Our question concerns TlSbO2 (P4mm): which biaxial strain in the (001) plane yields a minimum direct gap of 1.50 eV within 0.01 eV? We proceed by running PBE calculations in FLEUR. The crystal structures had been relaxed beforehand with a different method, PBE+D3(BJ). Since calculations could be done at -2.25, -1.5, -0.75 and 0 % only, the question must be answered among these values.

We begin at 0 % and obtain 1.63 eV. Too high at the outermost setting: the remaining candidates all lie on one side. Moving to -1.5 %, we obtain 1.53 eV. A straight line through the last two runs reaches the target at about -1.95 %. The nearest available setting is -2.25 %, which gives 1.48 eV. So the search ends without a match. Between -2.25 % and -1.5 % the result passes through 1.50 eV, but neither setting lands within the tolerance. The nearer is -2.25 % (1.48 eV). Interpolating linearly, the target would be met at about -1.95 %.

All of the calculations mentioned so far appear below, listed in the order in which they were run.

```
strain (%)	minimum direct gap (eV)
0	1.63
-1.5	1.53
-2.25	1.48
```